## The formation energy of crystals that contain phosphorus: a search for a wanted value

Using VASP 6.6.1 with PBE+U, we calculate the formation energy of 13 crystals that contain phosphorus one at a time, until one reaches −0.730 eV/atom within 0.090 eV/atom. The table below lists the mean atomic mass of each candidate, which is already known.

| candidate | structure | mean atomic mass (u) |
|---|---|---|
| TlNiPO4 | C2/c | 51 |
| KEu2GaP2 | Ibam | 79 |
| Ni3PO7 | R3m | 29 |
| MnNiPO5 | C2/c | 28 |
| GdAg3P3 | Cmcm | 82 |
| Eu5Pb2P6 | Pbam | 105 |
| Mn2CoPO7 | Cm | 28 |
| Ca2GdIn2P4 | Pnnm | 66 |
| Ti2MnP2O10 | Fdd2 | 25 |
| LiMnPO4 | Pnma | 22 |
| FePbPO5 | C2/m | 47 |
| FeRuP6O18 | P-1 | 24 |
| Mg3NiP2O9 | C2/m | 23 |

Among crystals that contain phosphorus, a higher mean atomic mass has mostly gone together with a higher formation energy in earlier results. This helps us decide which candidate to try next.

The first candidate is TlNiPO4, and its formation energy comes out as −2.020 eV/atom. The result is below the target. We therefore choose a candidate with a higher mean atomic mass, namely KEu2GaP2 at 79 u, and obtain −0.541 eV/atom. We are above the target, and a crystal with a lower mean atomic mass comes next: Ca2GdIn2P4, at 66 u. Its result is −0.812 eV/atom. This is close enough to the target, so we have found the crystal in question.